In this example we search among 9 crystals of space group R3m. The goal is a maximum zone-centre phonon frequency without LO shift of 627.7 cm⁻¹, within 10.0 cm⁻¹. We run r2SCAN calculations in the unnamed code, one candidate after another. We already know the mean nearest-neighbour distance for every candidate from earlier calculations. Here they are.

| candidate | mean nearest-neighbour distance (Å) |
|---|---|
| Ga3In2As2P3 | 2.429 |
| WMoSi | 2.674 |
| Ge11Pb3 | 2.531 |
| Al2GaIn2P5 | 2.398 |
| Zn3CdSeS3 | 2.386 |
| Al2GaIn2Sb5 | 2.698 |
| YSc2In2N5 | 2.300 |
| Al2GaIn2As5 | 2.489 |
| CsKNb2O6 | 2.063 |

The mean nearest-neighbour distance is a good guide here. For crystals of space group R3m, earlier results show that a larger mean nearest-neighbour distance mostly means a lower maximum zone-centre phonon frequency without LO shift. We choose candidates with this in mind.

Let us begin with Al2GaIn2Sb5. Its maximum zone-centre phonon frequency without LO shift is 321.7 cm⁻¹.

This falls short of the target. Next we look for a smaller mean nearest-neighbour distance. We take Zn3CdSeS3, whose mean nearest-neighbour distance is 2.386 Å. It yields 309.5 cm⁻¹.

With Zn3CdSeS3, we got further from the target. The rule of thumb did not work here. Other things besides the mean nearest-neighbour distance matter. The search goes on. With the value below the target, we moved to CsKNb2O6, whose mean nearest-neighbour distance of 2.063 Å is smaller, and found 857.4 cm⁻¹.

The value lies above the target. The next candidate should have a larger mean nearest-neighbour distance. YSc2In2N5 has 2.300 Å, and it gives 620.9 cm⁻¹.

This is the crystal we were looking for. The search stops here.